## Matching a required bulk modulus among crystals of space group I-4m2

Which of 11 crystals of space group I-4m2 has a bulk modulus of 68.72 GPa, within 4.00 GPa? The bulk modulus is calculated with MACE-MPA-0 in MACE 0.3.16, one candidate at a time. The volume per atom of each candidate is known from earlier calculations and is listed below.

| candidate | volume per atom (Å³) |
|---|---|
| AlIn2N3 | 14.0 |
| Mg3Hg2Se5 | 28.7 |
| AlIn2As3 | 27.4 |
| ScPbSe2I | 35.7 |
| Ge3SnPb2 | 30.9 |
| Cd5TeSe2S2 | 29.7 |
| Si3GeSn2 | 25.5 |
| MnCoSb | 16.8 |
| AlIn2P3 | 24.5 |
| ThHfSi2O8 | 12.4 |
| Mg3Te2Se | 31.7 |

The search is guided by a trend seen in earlier results for crystals of space group I-4m2: where the volume per atom is larger, the bulk modulus is mostly lower.

The search starts with ScPbSe2I, which gives 36.42 GPa. Since the value lies below the target, Ge3SnPb2 is chosen next for its smaller volume per atom of 30.9 Å³. It yields 33.81 GPa. This goes against the rule of thumb: the value for Ge3SnPb2 lies further from the target. Other factors besides the volume per atom play a part. To raise the result, a crystal with a smaller volume per atom is taken: Si3GeSn2 (25.5 Å³). Its result is 68.15 GPa. Its result meets the target of 68.72 GPa within the tolerance, and the search among the crystals ends.